The search ran over 11 crystals of space group C2/m that contain nitrogen, looking for a density of 5.5 g/cm³ within 0.1 g/cm³. Candidates were calculated one after another with PET-OMAD-S+D3(BJ) in UPET.

The table below gave the mean atomic mass of each candidate, known before the search started.

| candidate | mean atomic mass (u) |
|---|---|
| Sc2AlInN4 | 36 |
| YSc2InN4 | 44 |
| Sc2GaIn3N6 | 49 |
| Sc2GaInN4 | 41 |
| Y2Sc3InN6 | 43 |
| ScGa2In3N6 | 51 |
| Y2Sc3GaN6 | 39 |
| YSc2N3 | 37 |
| Y2Sc3AlN6 | 35 |
| Y5InN6 | 54 |
| Sc3InN4 | 38 |

Earlier work on crystals of space group C2/m that contain nitrogen had shown that a higher mean atomic mass mostly meant a higher density, so we chose accordingly.

We picked Sc2GaInN4 to start with, and it came out at 6.3 g/cm³.

With the result above the target, we chose Y2Sc3AlN6, which had a lower mean atomic mass at 35 u, and got 5.1 g/cm³.

The linear estimate from the last two results gave a mean atomic mass of about 37 u for the target. Nearest among the rest was YSc2N3, at 37 u, with a result of 5.1 g/cm³.

Since the result was below the target, we moved to a higher mean atomic mass and took Y2Sc3GaN6 (39 u), which gave 5.5 g/cm³.

That matched 5.5 g/cm³, which made this the crystal we had been after.